At what biaxial strain in the (001) plane does Cs2BrCl (P4/mmm) attain a strain normal to the plane of -1.2 %, to within 0.2 %? Calculations with PBEsol in Quantum ESPRESSO 7.5 are used to answer this. Within this study, a crystal can be evaluated at -3, -1.5, +1.5 and +3 % only.

A first calculation is made at +1.5 % and returns -0.7 %. The result up to this point is too high. Given that a crystal that is stretched in a plane usually gets thinner across it, the setting +3 % is examined next. It gives -1.3 %. This value satisfies the tolerance, and the search therefore ends. Exactly -1.2 % would, by interpolation between the runs, correspond to a setting of about +2.75 %.